### Finding a crystal with a chosen volume per atom among crystals that contain nickel

Among 11 crystals that contain nickel, a crystal is sought whose volume per atom is 15.21 Å³, within 0.40 Å³. Each candidate is calculated in turn with PBE+U, using VASP 6.6.1. Known values of the mean atomic mass for the candidates are as follows.

```
candidate              mean atomic mass (u)
LiLaNi2F8 (I422)                      34.60
EuNi4Cu5Sn4 (I4/mcm)                  84.24
Li2ZnNiF7 (Ima2)                      24.63
Mg2Ni2OF6 (Fd-3m)                     26.91
Rb4NiSi2O7 (P-1)                      40.62
K2Ni2Si2O7 (P-31m)                    27.98
Cs2RbNi2F9 (P6_3/mmc)                 45.69
Li4Ni3O3F4 (I4/mmm)                   23.42
Ni3AsO4F3 (R3)                        33.82
Ni2MoO6 (P4_2/mnm)                    34.37
Eu2NiP3 (Pnma)                        75.92
```

Earlier results for crystals that contain nickel show that those with a higher mean atomic mass mostly have a larger volume per atom. This guides the choice of candidates.

The search begins with Rb4NiSi2O7. Its volume per atom is calculated as 19.42 Å³.

The value lies above the target. The next candidate has a lower mean atomic mass: Li4Ni3O3F4, at 23.42 u, which gives 8.90 Å³.

From a straight line through the last two points, a mean atomic mass of about 33.74 u is expected to meet the target. Ni3AsO4F3 comes closest at 33.82 u and gives 14.96 Å³.

This lies within the tolerance of the target, and the crystal is the one looked for. The search ends after three runs.